We are looking for a formation energy of -1.2258 eV/atom, within 0.0400 eV/atom, among 10 crystals that contain gallium. The formation energy is calculated for one crystal at a time, with PBE+D4 in CP2K. Here is the volume per atom of each candidate, taken from earlier calculations.

```
candidate,volume per atom (Å³)
GaInS2 (P-6m2),23.522
AlGa2As2N (I-4m2),18.602
AlGaAg2O4 (Pc),13.229
Al3GaSb2As2 (Amm2),25.910
Al3Ga2InP6 (Cm),21.084
GaIn2P3 (P3m1),23.880
Al2GaSb2As (P3m1),27.128
GaInTe2 (P-6m2),32.477
GaInO2 (P-6m2),14.757
GaInSe2 (P-6m2),26.803
```

This trend holds for crystals that contain gallium in earlier results: a larger volume per atom mostly comes with a higher formation energy. It helps us decide which candidate to try.

1. As a first try we take GaInS2. The calculated formation energy is -0.6672 eV/atom.
2. That's above the target. Next is GaInO2, whose volume per atom is smaller at 14.757 Å³, and it gives -1.2442 eV/atom.

This crystal fits the target, and the search is done.